Which of 13 crystals of space group Imm2 has a shear modulus of 82.53 GPa, within 6.00 GPa? To answer this, the shear modulus is calculated for one candidate at a time with PET-OMat-S in UPET.

For each candidate, the mean nearest-neighbour distance is already known from previous calculations and is tabulated below.

```
candidate      mean nearest-neighbour distance (Å)
TaNb2CN2                                    2.1809
YScInN3                                     2.3104
FeCoPd                                      2.4938
Ta5NbN6                                     2.1010
CoCuAg                                      2.5871
MnPtTe2                                     2.7957
Al4In4Bi4AsP3                               2.5807
Co2Ni2PdSi10                                2.3274
MgZnCd2Se4                                  2.5708
Ga3BiSbP                                    2.5848
HfWN2                                       2.2171
Ge5SnPb4                                    2.7510
GaIn4As3P2                                  2.5406
```

Among crystals of space group Imm2, a larger mean nearest-neighbour distance has mostly gone with a lower shear modulus in earlier results, and the choice of candidates is guided by this.

The search starts with MgZnCd2Se4, which gives 18.01 GPa. The value is too low. A crystal with a smaller mean nearest-neighbour distance is taken next, YScInN3 (2.3104 Å), and gives 94.03 GPa. The last two results, taken on a straight line, point to a mean nearest-neighbour distance of about 2.3498 Å. Of those still untried, Co2Ni2PdSi10 (2.3274 Å) lies closest, and it gives 39.44 GPa. Summary of the unsuccessful search: according to the rule used and the results to date, the required mean nearest-neighbour distance lies between 2.3104 Å and 2.3274 Å. No candidate left untried falls in that range. Closest value: 94.03 GPa, obtained for YScInN3.